Among 13 point defects in crystals that contain silicon, one with a substitution energy of 8.721 eV, within 0.300 eV, is sought. Candidates are calculated one at a time with r2SCAN+D3(BJ)-ATM in the unnamed code.

Values of distance to the site's neighbours for the candidates, taken from earlier calculations:

| candidate | crystal structure | defect | mean distance to neighbours (Å) |
|---|---|---|---|
| Si2N2O | Cmc2_1 | H-doped, cell of 60 atoms | 1.71 |
| ZrSiO4 | I4_1/amd | As-doped, cell of 48 atoms | 2.13 |
| Si3N4 | P31c | Te-doped, cell of 28 atoms | 2.05 |
| ZnCu2SiSe4 | Pmn2_1 | Cd-doped, cell of 32 atoms | 2.63 |
| TaW2Si6 | C2/m | V-doped, cell of 45 atoms | 2.59 |
| MgSiP2 | I-42d | Be-doped, cell of 40 atoms | 2.28 |
| Si2GeSnC2 | Imm2 | Sb-doped, cell of 30 atoms | 2.11 |
| SiC | zinc blende | In-doped, cell of 54 atoms | 2.12 |
| MgSiO3 | Cmcm | In-doped, cell of 60 atoms | 2.07 |
| CdSiAs2 | I-42d | Hg-doped, cell of 40 atoms | 2.64 |
| CuAgHgSiSe4 | I-4 | In-doped, cell of 32 atoms | 2.74 |
| Si4GeC3 | Amm2 | Sn-doped, cell of 32 atoms | 2.43 |
| MgCu2SiS4 | Pmn2_1 | Sb-doped, cell of 32 atoms | 2.51 |

For point defects in crystals that contain silicon, earlier results link a larger distance to the site's neighbours mostly to a lower substitution energy. The search uses this to choose candidates.

Starting with Sb-doped MgCu2SiS4 gives 2.771 eV. This is too low, so a crystal with a smaller distance to the site's neighbours comes next: Te-doped Si3N4, with 2.05 Å. It gives 8.564 eV. This crystal meets the target 8.721 eV within the tolerance and ends the search after two runs.